This brief looks among 11 crystals of space group P6_3/mmc for one with a maximum zone-centre phonon frequency without LO shift of 324.7 cm⁻¹, with a tolerance of 20.0 cm⁻¹. Runs use LDA in SIESTA, one candidate at a time.

Earlier calculations give the volume per atom of each candidate:

| candidate | volume per atom (Å³) |
|---|---|
| InS | 25.2 |
| InSn2N | 20.0 |
| NaLiTe2 | 26.3 |
| ScInS3 | 22.1 |
| SrIn2As2 | 27.3 |
| InCuO2 | 13.3 |
| LiNbO2 | 9.2 |
| LiSiPb | 20.5 |
| BaInP | 27.8 |
| ScInSe3 | 25.6 |
| ScInO3 | 12.4 |

For crystals of space group P6_3/mmc, earlier results show volume per atom and maximum zone-centre phonon frequency without LO shift mostly moving in opposite directions: a larger volume per atom usually means a lower maximum zone-centre phonon frequency without LO shift. I pick candidates accordingly.

1. Starting with InS, I obtain 301.8 cm⁻¹.
2. Since the value falls short, I move to a smaller volume per atom and choose LiSiPb (20.5 Å³). The result is 325.5 cm⁻¹.

The result is close enough to 324.7 cm⁻¹. I take this crystal as the answer.